Consider Ta2O5 (C2/c). Calculations with PBEsol in the unnamed plane-wave code are used to find the biaxial strain in the (001) plane at which its volume per atom equals 11.794 Å³, to within 0.010 Å³. In this exercise the calculations can be carried out only at the settings -1.5, -1, -0.5 and 0 %, so the answer must be chosen from among these values.

At 0 %, the starting point, the result is 11.966 Å³.

At this stage the value is too high. It is known that stretching a crystal usually gives it more volume, and so the setting -1 % should bring the value closer to the target. The run gives 11.822 Å³.

The last step went the right way but not far enough, so we continue further to -1.5 %. This gives 11.749 Å³.

The search therefore ends without a setting that satisfies the tolerance. Between the neighbouring settings -1.5 % and -1 % the result passes through the target of 11.794 Å³, but neither run lands close enough to it. The best we can offer is -1 %, with 11.822 Å³. Interpolating linearly between the two results, we would expect to reach the target at about -1.19 %.